# Which of the crystals with the Heusler structure has the wanted minimum optical phonon frequency?

In this part we want to find which of 10 crystals with the Heusler structure has a minimum optical phonon frequency of 129 cm⁻¹, within 5 cm⁻¹. The minimum optical phonon frequency is calculated for one candidate at a time with PBEsol in VASP 6.6.1. Here are the volumes per atom of all the candidates, as found in earlier calculations.

```
candidate	volume per atom (Å³)
LiGa2Ru	13.4
MgZnCd2	19.1
CdAg2Pb	20.8
CsK2Bi	41.2
ScNi2Sn	14.7
TiNbRu2	14.8
AlGaRu2	13.3
LiAl2Ru	13.4
ScGaPt2	15.8
LiIn2Ru	16.6
```

Earlier results for crystals with the Heusler structure show that those with a larger volume per atom mostly have a lower minimum optical phonon frequency. We used this to guide which candidate to try.

1. We started with AlGaRu2, which gives 174 cm⁻¹.
2. Since this is too high, the next candidate should have a larger volume per atom. We chose MgZnCd2 (19.1 Å³) and got 88 cm⁻¹.
3. A straight line through the last two results puts the target at a volume per atom of about 16.3 Å³. Of the candidates left, LiIn2Ru comes nearest (16.6 Å³), and it gives 148 cm⁻¹.

In the end the search came up empty. To hit 129 cm⁻¹, we would need a crystal whose volume per atom is between 16.6 Å³ and 19.1 Å³, going by the trend in our results and the rule we followed. There is no untried candidate in that range, so we stopped after three runs. The closest value we saw was 148 cm⁻¹, for LiIn2Ru.